Selection of a crystal from crystals that contain cobalt by its volume per atom

We search among 13 crystals that contain cobalt for a crystal with a volume per atom of 13.8 Å³, within 0.3 Å³. We calculate the volume per atom for one candidate at a time with SevenNet-l3i5 in SevenNet 0.13.0.

For every candidate, the mean atomic mass is already known and appears in the table below.

```
candidate,mean atomic mass (u)
DyFeCo4 (P-6m2),75.7
CoNi2Rh (C2/m),69.8
AlCo (Pnma),43.0
CoPdSbAs (Pmm2),90.5
TaCo3 (R-3m),89.4
CoNiIrSi6 (Imm2),53.2
CoNi3Si2Ge2 (Pm),54.6
BaCo2As2 (I4/mmm),81.0
Ta3Co2Mo (Fmm2),126.1
GaCoCuSb (Pmc2_1),78.5
CoCu3Sn4 (P-3m1),90.6
Co3InN (Pm-3m),61.1
FeCo6Pt (P4/mmm),75.6
```

We select candidates using earlier results for crystals that contain cobalt, in which a higher mean atomic mass mostly accompanies a larger volume per atom.

Our first calculation, for FeCo6Pt, gives 11.6 Å³.

This is too low, so we turn to a crystal with a higher mean atomic mass: CoPdSbAs, with a mean atomic mass of 90.5 u, gives 17.3 Å³.

From a straight line through the two most recent results, the target corresponds to a mean atomic mass of about 81.4 u. The closest remaining crystal is BaCo2As2 (81.0 u), with a result of 20.1 Å³.

Contrary to the rule of thumb, BaCo2As2 takes the value further from the target. The mean atomic mass evidently does not decide the outcome alone, and the search goes on. To bring the value down, we move to DyFeCo4, which has a lower mean atomic mass (75.7 u). Its result is 13.9 Å³.

This makes it the crystal sought, and the search stops here.